To find the pressure that brings the mean nearest-neighbour distance of LiZnB2 (P-6m2) to 1.922 Å (within 0.002 Å), a series of PBE calculations was run in CP2K. Runs are available only at 0, 2, 4 and 6 GPa.

A first calculation at 2 GPa returns 1.911 Å.

Current result: too low. It is known that pressure usually brings the atoms closer together. That points to 0 GPa, which gives 1.923 Å.

That is within tolerance of the target, so the search stops here.

An exact value of 1.922 Å would correspond to roughly 0.17 GPa, interpolated between runs.